Which of 8 films that contain bismuth has a minimum direct gap of 2.672 eV, to within 0.090 eV? The minimum direct gap is calculated for one candidate after another with HSE06 in the unnamed code.

Each candidate's mean nearest-neighbour distance, taken from earlier calculations, appears in the following table.

```
candidate         crystal structure   film  mean nearest-neighbour distance (Å)
Sr2ZnBiP(010)                P2_1/m  8.9 Å                                2.598
LaBiO4(001)                    C2/c  8.3 Å                                2.109
Bi2SO2(100)                    Pnnm  7.6 Å                                2.254
BiVO4(101)                   I4_1/a  4.7 Å                                1.759
Sr2ScBiO6(11-20)                R-3  8.7 Å                                2.096
LaBiTeO2(100)                  I4mm  4.0 Å                                2.335
NbBiO4(110)                  Cmc2_1  3.8 Å                                1.945
SrAgBiSe3(010)               P2_1/m  8.4 Å                                2.717
```

Guiding the choice is a rule from earlier results for films that contain bismuth: as mean nearest-neighbour distance rises, minimum direct gap mostly falls. Starting with SrAgBiSe3(010), the calculation gives 2.072 eV. Too low. Next is Sr2ZnBiP(010), whose mean nearest-neighbour distance of 2.598 Å is smaller, with a result of 1.317 eV. The result for Sr2ZnBiP(010) moved away from the target, against the rule of thumb, so mean nearest-neighbour distance is not all that counts. The search goes on. Since the result is too low, Bi2SO2(100) is chosen next for its smaller mean nearest-neighbour distance of 2.254 Å, and it gives 2.616 eV. This crystal is the one that was looked for, and the search ends here.